Here we look for the biaxial strain in the (110) plane at which the mean nearest-neighbour distance of Na2Se (antifluorite) equals 2.904 Å, within 0.001 Å, based on PBEsol calculations in VASP. Runs are available only at the following settings: -1, 0, +1 and +2 %.

At 0 %, the starting point, the result is 2.928 Å.

At this point the value is too high. We know that stretching a crystal usually moves its atoms apart. Following that, the next choice is −1 %, and the result is 2.904 Å. The result lies within the tolerance, and the search is finished.